Screening crystals that contain copper by transverse speed of sound

This search runs through 12 crystals that contain copper one by one. It stops at a transverse speed of sound of 1.91 km/s, within 0.05 km/s. All calculations use PET-OMat-S in UPET.

Each candidate's mean atomic mass is listed below. No calculation is needed for it.

| candidate | mean atomic mass (u) |
|---|---|
| Mn2NiCu (R3m) | 58.03 |
| Zn2NiCuS8 (P-1) | 42.46 |
| CdCuO2 (P-4m2) | 51.99 |
| Al3Cu2Sn (Fmm2) | 54.46 |
| CuAgAs2Te2 (Pmn2_1) | 96.08 |
| NiCu3Ag2 (C2/m) | 77.51 |
| ZnCuTeS (R3m) | 72.15 |
| CoNi4Cu2Pt (P3m1) | 76.98 |
| CoNi2Cu (I-4m2) | 59.97 |
| MnCu5 (Cmmm) | 62.11 |
| NiCu2Ag2PdSn2 (Pm) | 93.17 |
| CaCuBi (half-Heusler) | 104.20 |

The choice is guided by earlier results for crystals that contain copper. There, a higher mean atomic mass usually means a lower transverse speed of sound. The first candidate is MnCu5. Its transverse speed of sound comes out at 2.39 km/s. The result is too high. Next is NiCu2Ag2PdSn2, with a higher mean atomic mass (93.17 u). It gives 1.64 km/s. By a linear estimate, the target lies near a mean atomic mass of 81.99 u. The next candidate is NiCu3Ag2 (77.51 u), the closest left. It gives 2.03 km/s. The search ends without a match. Based on the results so far and the rule that guided the search, the wanted crystal should have a mean atomic mass between 77.51 u and 93.17 u. No untried candidate falls in that range. The closest result was that of NiCu3Ag2, at 2.03 km/s.